Identifying a crystal of suitable surface energy among films that contain zinc

This section searches 8 films that contain zinc for a surface energy of 0.442 J/m², with a tolerance of 0.060 J/m². Each candidate is calculated in turn with r2SCAN+rVV10 using the unnamed plane-wave code.

The mean nearest-neighbour distance of the candidates, as obtained in earlier calculations, is summarised in the following table.

```
candidate,crystal structure,film,mean nearest-neighbour distance (Å)
ZrZnN2(11-20),P3m1,4.9 Å,1.93
MgZnO2(11-20),R3m,6.5 Å,1.90
MgZn2CdO4(010),Amm2,12.0 Å,1.94
ZnTe(11-20),P6_422,11.4 Å,2.61
HgZnTe2(110),I-42d,11.1 Å,2.65
Mg2ZnHgO4(010),Amm2,15.9 Å,1.97
LaZnPO(100),P4/nmm,8.0 Å,2.32
MgZnTe2(110),I-42d,20.0 Å,2.66
```

Among films that contain zinc, a larger mean nearest-neighbour distance mostly goes with a smaller value of surface energy, according to earlier results. The search makes use of this. The calculation for LaZnPO(100), taken first, yields 1.155 J/m². The result lies above the target. The search therefore moves to ZnTe(11-20), whose mean nearest-neighbour distance is larger at 2.61 Å, and obtains 0.542 J/m². The last two results, joined by a straight line, point to a mean nearest-neighbour distance of about 2.66 Å. MgZnTe2(110), with 2.66 Å, is the closest remaining candidate and gives 0.453 J/m². This crystal matches the target 0.442 J/m², so the search stops here after three runs.